**Target effective electron mass: a search through crystals that contain silicon**

This search covers 13 crystals that contain silicon. It looks for an effective electron mass of 0.23 mₑ, within 0.02 mₑ. Each run is a PBEsol+D3(BJ) calculation in GPAW for a single candidate. The geometries come from a prior relaxation with PBEsol. The minimum direct gap of each candidate is known from earlier calculations. The values are listed below.

```
candidate,minimum direct gap (eV)
Si3SnO8 (P2/m),3.003
SiGeSn2O8 (Cmm2),1.441
SnSiO4 (Cmmm),2.098
ZnSiO3 (C2/m),2.825
ZnSiAs2 (I-42d),1.032
ZnSiN2 (R-3m),2.801
Si2CO6 (C2),6.345
SiO2 (P4_12_12),5.586
SiO2 (Imma),6.465
SiO2 (P3_221),6.113
ZnSiN2 (P3m1),0.676
SiC (zinc blende),4.522
Si3Ge3N8 (R3),3.155
```

Guide for the search: earlier results for crystals that contain silicon. In these, the effective electron mass is mostly larger where the minimum direct gap is larger. The first calculation is for Si3Ge3N8. The result is 0.36 mₑ. Since the value is too high, SnSiO4 follows. Its minimum direct gap of 2.098 eV is smaller. The calculation gives 0.27 mₑ. By a straight line through the last two points, the target needs a minimum direct gap of about 1.628 eV. Of the remaining crystals, SiGeSn2O8 is closest with 1.441 eV. It yields 0.23 mₑ. The condition is fulfilled by this crystal. No further candidates are examined.